From 13 crystals of three elements, a crystal with a mean nearest-neighbour distance of 1.91 Å, within 0.02 Å, was sought. Each candidate was calculated individually with SevenNet-l3i5+D3(BJ) in SevenNet.

The search was guided by the known mean atomic mass of each candidate, given in the table below.

| candidate | mean atomic mass (u) |
|---|---|
| YTaO4 (P2/c) | 55.6 |
| Sc4InN5 (R-3m) | 36.5 |
| YTaO4 (P-4m2) | 55.6 |
| Ti2GeO6 (C222) | 29.4 |
| ZrSi4C5 (R3m) | 26.4 |
| GaAlN2 (P-4m2) | 31.2 |
| BaTa2O6 (Pbam) | 66.1 |
| ScIn3O6 (R-3) | 48.5 |
| Na2CO3 (C2/m) | 17.7 |
| MgZnO2 (R-3m) | 30.4 |
| Sc2GaN3 (I4/mmm) | 33.6 |
| TaAgO3 (R-3c) | 67.4 |
| WMoSe4 (Cc) | 99.3 |

Earlier results for crystals of three elements showed that those with a higher mean atomic mass mostly had a larger mean nearest-neighbour distance. This guided the choice of candidates.

The first candidate was BaTa2O6, for which the mean nearest-neighbour distance came out as 2.03 Å. As the last result was too high, the search moved to a lower mean atomic mass and took YTaO4 (P2/c) (55.6 u), giving 1.99 Å. From the last two results, a straight line indicated a mean atomic mass of about 34.6 u. Of the crystals not yet calculated, Sc2GaN3 (33.6 u) was closest and gave 2.14 Å. The result for Sc2GaN3 moved away from the target, against the rule of thumb, so the mean atomic mass did not determine the outcome by itself. The search continued. The next candidate, Na2CO3, was chosen for its lower mean atomic mass of 17.7 u, because the previous value was too high. It gave 1.67 Å. A linear estimate from the two most recent results put the target near a mean atomic mass of 25.8 u. The closest remaining candidate was ZrSi4C5, with 26.4 u, which yielded 1.91 Å. This crystal met the requirement, and the search ended after five runs.